Pressure of NbC (rock salt) versus volume per atom: search for a target value

We search for the volume per atom that brings the pressure of NbC (rock salt) to −15.9 GPa, within 1.0 GPa, using LDA calculations in the unnamed plane-wave code. The available settings are limited to 10.648, 10.847, 11.158, 11.452, 11.604 and 11.827 Å³.

A first run at 10.648 Å³ gives 6.4 GPa. The result so far is too high. The search continues on the side indicated by the fact that a smaller volume means a higher pressure, with 11.452 Å³ giving −16.2 GPa. This lies within the tolerance, and the search is complete.